Which of 9 crystals of the WC type has a longitudinal speed of sound of 7.58 km/s, within 0.10 km/s? The longitudinal speed of sound is calculated with r2SCAN in VASP 6.6.1, one candidate at a time. From earlier calculations, each candidate has a known mean nearest-neighbour distance:

```
candidate  mean nearest-neighbour distance (Å)
NbC                                     2.2730
ZrSe                                    2.7498
TiN                                     2.1511
CdAg                                    2.9414
NbP                                     2.5427
TaN                                     2.2291
MoP                                     2.4532
TiSe                                    2.6008
MoC                                     2.1957
```

Earlier results for crystals of the WC type show that those with a larger mean nearest-neighbour distance mostly have a lower longitudinal speed of sound. This guides the choice.

1. A first calculation, for NbP, returns 7.39 km/s.
2. With the value too low, MoP is tried next for its smaller mean nearest-neighbour distance of 2.4532 Å. Result: 7.63 km/s.

This crystal is the one sought, matching 7.58 km/s. The search ends after two runs.